### Setting the volume per atom of Ga4Sn3Pb (I-42m) by pressure

The target is a volume per atom of 23.7 Å³ for Ga4Sn3Pb (I-42m), within 0.1 Å³. To find the pressure that gives it, runs with MACE-MPA-0 in MACE were made. For this search, the permitted settings are 0, 0.5, 1 and 1.5 GPa and no others.

At 0 GPa, the first run gives 24.6 Å³. It is known that pressure lowers the volume per atom. As the current value is too high, the next setting is 0.5 GPa, and it gives 24.3 Å³. Drawing a straight line through the last two results puts the target near 1.50 GPa, so the next run is at 1.5 GPa. It gives 23.7 Å³. Since the result falls within the tolerance of the target, the search ends.